## Searching among crystals that contain scandium for a crystal with a prescribed elastic constant C11

The task is to identify, among 11 crystals that contain scandium, a crystal whose elastic constant C11 equals 157.7 GPa within 10.0 GPa. Calculations are performed with LDA in SIESTA 5.4.2 for one candidate at a time. Earlier calculations provide the volume per atom for every candidate, and these values are collected in the table below.

| candidate | structure | volume per atom (Å³) |
|---|---|---|
| YSc2InN4 | P4/mmm | 12.2 |
| ScAl3 | Cu3Au type | 16.4 |
| ScBiTeSe2 | R3m | 27.0 |
| YSc2InN4 | I-4m2 | 12.1 |
| ScGaN2 | P4/mmm | 10.3 |
| Sc2Te2Se | R-3m | 25.3 |
| ScGe4Sn3 | Pm-3m | 22.6 |
| YSc2GaN4 | P4/mmm | 11.5 |
| ScIr3 | Cu3Au type | 14.4 |
| Sc3AlN | Pm-3m | 16.3 |
| Sc2Te2Se | R3m | 26.2 |

The choice of candidate follows a trend seen in earlier results for crystals that contain scandium: where the volume per atom is larger, the elastic constant C11 is mostly lower. The search starts with YSc2InN4 (P4/mmm), whose elastic constant C11 is calculated to be 379.1 GPa. The result is above the target, so we continue with ScGe4Sn3, a candidate with a larger volume per atom (22.6 Å³), and obtain 133.9 GPa. Since the result lies below the target, we turn to a crystal with a smaller volume per atom, namely ScAl3 at 16.4 Å³. It gives 193.1 GPa. The search ends here without a match. Judging from the results so far and the rule that guided the selection, the sought crystal should have a volume per atom between 16.4 Å³ and 22.6 Å³, yet none of the untried candidates falls within that interval. The closest result was that of ScGe4Sn3, with 133.9 GPa.